# Setting the ionisation energy of GeSnO4 (single layer) by strain along a shortest lattice vector under uniaxial stress

Which strain along a shortest lattice vector under uniaxial stress gives GeSnO4 (single layer) an ionisation energy of 8.277 eV? A deviation of up to 0.008 eV is accepted. The ionisation energy is calculated with PBE in VASP. The choice of setting is limited to -1.6, -0.8, 0, +0.8 and +1.6 %.

At -1.6 %, the result is 8.442 eV. The result is too high, and the first run sat at the edge of the range. So only one direction is left. Running 0 % gives 8.360 eV. By a linear estimate, the target lies at about +1.62 %. The closest available setting is +1.6 %, and it gives 8.280 eV. This is within the tolerance. The search ends.